Picking a crystal from crystals of space group P6_3/mmc by its density

The question is which of 9 crystals of space group P6_3/mmc has a density of 4.2 g/cm³, within 0.2 g/cm³. I calculated candidates one at a time using r2SCAN in VASP. For each candidate the mean atomic mass is already known and given here.

| candidate | mean atomic mass (u) |
|---|---|
| SiO2 | 20.03 |
| Al3Au | 69.48 |
| In3Cu | 102.00 |
| ZnSe | 72.18 |
| Li2S | 15.31 |
| Na2CdSn | 69.27 |
| ZrRu2 | 97.79 |
| Ti3GeC2 | 40.04 |
| BaTiTe3 | 113.60 |

I chose the next candidate using a trend from earlier results for crystals of space group P6_3/mmc: where the mean atomic mass is higher, the density is mostly higher as well.

First candidate: In3Cu, with 7.4 g/cm³.

That is too high, so next is a crystal with a lower mean atomic mass: Na2CdSn, with 69.27 u. It gives 4.2 g/cm³.

This crystal fits the target within the tolerance, and I stopped the search after two runs.